Strain along [010] under uniaxial stress needed for a chosen band gap in Ti3GeO8 (Pm)

Question: at which strain along [010] under uniaxial stress does the band gap of Ti3GeO8 (Pm) come to 2.647 eV, within 0.020 eV? I answer it with PBEsol calculations in VASP. I can only run the calculation at -2, -1, 0, +1 and +2 %.

At 0 % the result is 2.830 eV. The value is too high, and one run gives no direction. Second run at −1 %: 2.943 eV. From a straight line through the last two runs: about +1.6 %. Next run at +2 %, the closest I can use. Result: 2.659 eV. This result is within the tolerance, so no further runs are needed.